## Matching a target band gap within crystals that contain sulfur

Among 11 crystals that contain sulfur, we look for a band gap of 1.82 eV within 0.07 eV, running PBE calculations in GPAW for one candidate at a time.

The table shows the formation energy of every candidate, taken from earlier calculations.

```
candidate        structure  formation energy (eV/atom)
Co2NiSn2S2            C2/m                       -0.34
ScTaPb2S6            Fm-3m                       -0.80
CdS              rock salt                       -0.52
K2S3                Cmc2_1                       -0.81
ZnCd3S4                 Cm                       -0.69
LuAlS3                C2/m                       -1.47
Rb3KSeS4               R3m                       -0.69
HfSnS4                Imma                       -0.93
HgSbS2                P3m1                        0.04
BaS            zinc blende                       -1.88
Mg3Cd3Te2SeS3         P31m                       -0.84
```

Earlier results for crystals that contain sulfur show that those with a higher formation energy mostly have a smaller band gap, and this guides the choice. The first candidate is HfSnS4, and its band gap comes out at 0.34 eV. The result is too low, so we move to a crystal with a lower formation energy: BaS, with -1.88 eV/atom. It gives 2.75 eV. A linear estimate from the last two results suggests a formation energy of roughly -1.51 eV/atom. The closest remaining candidate is LuAlS3, with -1.47 eV/atom, whose calculation yielded 1.83 eV. With this result the crystal matches 1.82 eV, and the search stops after three runs.